### Matching a wanted maximum zone-centre phonon frequency without LO shift within crystals that contain tin

We want a crystal with a maximum zone-centre phonon frequency without LO shift of 211.82 cm⁻¹, give or take 30.00 cm⁻¹, from a set of 9 crystals that contain tin. Each candidate gets its own PBE calculation in the unnamed code. Earlier calculations give the volume per atom for each candidate:

\begin{tabular}{lrr}
\hline
candidate & structure & volume per atom (Å³) \\
\hline
TaInSn2O6 & P4/mmm & 14.0 \\
ZnSn2Te2Se & P3m1 & 30.7 \\
SnC & wurtzite & 16.4 \\
Cs2SnI6 & Fm-3m & 48.5 \\
HfSn3O8 & C2/m & 12.7 \\
Si4SnC5 & I-4m2 & 11.5 \\
Ge2SnPb & R3m & 31.7 \\
Si2GeSn3O12 & P2 & 14.9 \\
Fe3Sn & Fm-3m & 13.6 \\
\hline
\end{tabular}

The choice is guided by earlier results for crystals that contain tin. There, crystals with a larger volume per atom mostly had a lower maximum zone-centre phonon frequency without LO shift.

1. The search opens with HfSn3O8, whose maximum zone-centre phonon frequency without LO shift is 721.23 cm⁻¹.
2. The result is too high. We move to Ge2SnPb, whose volume per atom is larger at 31.7 Å³, and get 204.31 cm⁻¹.

This is the one. No further candidates are needed.